## A wanted Debye temperature among crystals that contain rubidium: work so far

The task is to find, among 8 crystals that contain rubidium, a crystal whose Debye temperature is 442.0 K to within 6.0 K. Each candidate is calculated separately using GPAW 26.7.0 with LDA.

For each candidate, the mean nearest-neighbour distance from earlier calculations is listed below.

\begin{tabular}{lrr}
\hline
candidate & structure & mean nearest-neighbour distance (Å) \\
\hline
Rb2TeCl6 & Fm-3m & 2.7295 \\
RbNiF3 & cubic perovskite & 2.1426 \\
RbScSe2 & R-3m & 2.8406 \\
CsRbMgSe2 & P-4m2 & 2.9602 \\
RbYS2 & R-3m & 2.8440 \\
RbPbI3 & cubic perovskite & 3.3153 \\
RbMg4As2P & P4/mmm & 2.7297 \\
RbCaCl3 & cubic perovskite & 2.8255 \\
\hline
\end{tabular}

I used a trend from earlier results for crystals that contain rubidium. Those with a larger mean nearest-neighbour distance mostly have a lower Debye temperature.

First I calculated RbMg4As2P, and the Debye temperature is 283.9 K.

Since the result is too low, I moved to RbNiF3, whose mean nearest-neighbour distance is smaller at 2.1426 Å. The result is 445.0 K.

I therefore ended the search here, since this is the crystal I set out to find.